The question: which of 10 crystals of space group Cc has a mean nearest-neighbour distance of 2.35 Å, within 0.01 Å? We calculate the mean nearest-neighbour distance with PBE+D3(BJ) in CP2K, one candidate at a time. The mean atomic mass is already known for every candidate, as listed below.

```
candidate	mean atomic mass (u)
In2S3	65.2
Ga2S3	47.1
In5AsP3N	75.6
Cd2SeS	84.0
Ga2Se3	75.3
AlAgSeS	61.5
Al2S3	30.0
Cu2GeSe3	72.8
Cd3Se2S	87.9
SrSeS	66.2
```

Earlier results give a guide for crystals of space group Cc: when the mean atomic mass is higher, the mean nearest-neighbour distance is mostly larger as well.

The first candidate, SrSeS, comes out at 2.56 Å. That is too high, so next we take a crystal with a lower mean atomic mass: Ga2S3, whose mean atomic mass is 47.1 u. It gives 2.26 Å. Below the target, so we choose AlAgSeS, whose mean atomic mass of 61.5 u is higher, and obtain 2.35 Å. At 2.35 Å, AlAgSeS reaches the target. The search needed three runs.